Calculations with PBEsol in Quantum ESPRESSO 7.5 are used to find the share of N replaced by P at which the lattice parameter c of RbTiCuN2 (P-4m2) equals 7.359 Å to within 0.060 Å. The available settings are limited to 0, 25, 50, 75 and 100 %, and no runs are possible in between.

The initial calculation is made at 0 % and returns 6.423 Å. Setting 50 % was chosen next. The first run, at the end of the available range, had given a value below the target, which leaves only settings on one side. The run with 50 % gives 7.144 Å.

A straight line through the two latest points meets the target near 65 %, so 75 % is chosen. Result: 7.326 Å. That meets the target of 7.359 Å within the set tolerance, so no further runs are needed.